Which of the crystals of space group P6_3/mmc has the wanted minimum direct gap

Among 12 crystals of space group P6_3/mmc, find one with a minimum direct gap of 0.31 eV to within 0.06 eV. Each candidate needs its own optB86b-vdW calculation in VASP.

Earlier calculations give the volume per atom of each candidate. They are listed below.

| candidate | volume per atom (Å³) |
|---|---|
| MoS2 | 17.85 |
| WSe2 | 20.64 |
| MoSe2 | 20.51 |
| SiC | 16.26 |
| Na3As | 24.81 |
| InSe | 29.89 |
| GeC | 17.92 |
| Si | 20.28 |
| MoN2 | 9.44 |
| WS2 | 17.99 |
| WTe2 | 25.45 |
| MoTe2 | 25.32 |

For crystals of space group P6_3/mmc, earlier results link volume per atom and minimum direct gap. Where the volume per atom is larger, the minimum direct gap is mostly smaller. That steers the search.

MoS2 comes first. Its minimum direct gap is 1.68 eV.

This is above the target. Next comes WTe2, whose volume per atom is larger: 25.45 Å³. It gives 1.01 eV.

Too high. The next candidate should have a larger volume per atom. We take InSe (29.89 Å³), which gives 0.30 eV.

This crystal meets the target of 0.31 eV. The search is complete.